The question here is what strain along [100] under uniaxial stress brings the band gap of SbO2 (C2/c) to 2.230 eV, to within 0.006 eV. Calculations with PBEsol in the unnamed plane-wave code answer it. For this check, the available settings are -3, -1.5, 0, +1.5 and +3 %, so the answer has to come from one of those.

First run at 0 %: 2.265 eV. Above target. To see which way to go, the next run is at -1.5 %, with 2.291 eV. The last two runs, joined by a straight line, hit the target at roughly +2.0 %. +1.5 % is the nearest setting I can use, and it gives 2.230 eV. That is within the tolerance, so the search stops here.